### Finding the biaxial strain in the (0001) plane that gives Li2AgHF2 (P-3m1) a chosen volume per atom

The task here is to find the biaxial strain in the (0001) plane at which the volume per atom of Li2AgHF2 (P-3m1) comes to 10.612 Å³, within 0.040 Å³. We answer it by calculation with WC in SIESTA 5.4.2. Only a discrete set of settings can be examined here, namely -3, -1.5, 0, +1.5 and +3 %.

At 0 %, the starting point, the result is 10.166 Å³. The value so far is too low. Since stretching a crystal usually gives it more volume, the next setting lies on the side that corrects this, and it is +3 %. It gives 10.605 Å³. The result meets the target of 10.612 Å³ within the tolerance, which ends the search after two runs.